We look for the biaxial strain in the (001) plane at which MgSiAs2 (I-42d) has a minimum optical phonon frequency of 85.95 cm⁻¹, within 0.50 cm⁻¹. The runs use HSE06 in the unnamed plane-wave code. Calculations exist for -3, -1.5, 0, +1.5 and +3 % and for no other settings.

At 0 %, the first run gives 84.03 cm⁻¹.

The result is below the target. A single run cannot tell the direction, so the next one is at +1.5 %. It gives 86.14 cm⁻¹.

That matches 85.95 cm⁻¹ within the tolerance, and the search is done.

Exactly 85.95 cm⁻¹ would need about +1.36 %, by interpolation between runs.